Calculations with PBE in ABINIT 10.8.3 determine the biaxial strain in the (100) plane that brings the Fermi velocity of CsRb (P4/mmm) to 4.627 ×10⁵ m/s within 0.005 ×10⁵ m/s. Runs are possible only at 0, +1, +2 and +3 %.

At 0 %: 4.555 ×10⁵ m/s.

With the value from the extreme setting too low, the search moves inward to +2 %, which gives 4.625 ×10⁵ m/s. That matches 4.627 ×10⁵ m/s within tolerance, and the search stops here, after two runs.